At what pressure does PbS (rock salt) have a maximum zone-centre phonon frequency without LO shift of 63 cm⁻¹, to within 3 cm⁻¹? I find out with calculations in GPAW 26.7.0, using r2SCAN. I can only run calculations at the following settings: 0, 1.5, 3 and 6 GPa.

The run at 0 GPa comes first and gives 42 cm⁻¹.
The first run used a setting at one end of the available range, and its result was too low. Only the settings on one side of it are left, so I run 3 GPa next. It gives 81 cm⁻¹.
A straight line through the last two runs reaches the target at about 1.6 GPa. The nearest setting available is 1.5 GPa, which gives 65 cm⁻¹.
This is within the tolerance, so I stop here.